### Finding the pressure that gives WMoP2Br2 (P-6m2) a chosen lattice parameter a

Our question is at what pressure the lattice parameter a of WMoP2Br2 (P-6m2) reaches 3.199 Å, allowing a tolerance of 0.001 Å. To answer it, we run calculations with rev-vdW-DF2 in VASP. Only 0, 0.5, 1 and 2 GPa are available as settings for the runs, and any answer must be chosen from among them.

At 0 GPa, the starting point of the search, the result is 3.225 Å.

Because the current value is too high, we need to push it the other way. Here a basic physical fact helps: pressure usually shortens the lattice parameters. Following it, we choose 1 GPa and obtain 3.211 Å.

If we draw a straight line through the two most recent results, it meets the target near 1.86 GPa. We therefore run at 2 GPa, the closest available setting, and get 3.199 Å.

The result lies within the tolerance, which means the search is finished. Reaching 3.199 Å took three runs.